Which of 9 crystals that contain tantalum has a maximum zone-centre phonon frequency without LO shift of 342.22 cm⁻¹, within 20.00 cm⁻¹? To answer this, MACE-MPA-0 calculations are run in MACE 0.3.16 on one candidate after another. The following table collects the volume per atom of every candidate, taken from earlier calculations.

| candidate | structure | volume per atom (Å³) |
|---|---|---|
| Ta3NbN4O4 | Cm | 13.92 |
| Ba3SrTaNbSe9 | P3m1 | 31.89 |
| Ta2WMoP4 | Pmm2 | 14.76 |
| ZrTaSi4 | P2 | 15.28 |
| TiTaSi2 | P2_1/m | 14.98 |
| TaSi5C6 | Pm | 11.23 |
| Zr2HfTaN4 | P-6m2 | 11.63 |
| Ta2Cu2P3Cl3 | Amm2 | 18.25 |
| La2YTaO7 | Cmmm | 15.03 |

Earlier results suggest a useful rule for crystals that contain tantalum: where the volume per atom is larger, the maximum zone-centre phonon frequency without LO shift is mostly lower. The search followed this rule in choosing candidates.

The search begins with TaSi5C6, for which the calculation gives 749.51 cm⁻¹. As this is above the target, the next candidate is Ta2Cu2P3Cl3, whose volume per atom of 18.25 Å³ is larger. Its calculation yields 332.34 cm⁻¹. This value meets the target within the tolerance, so this crystal is the one being looked for.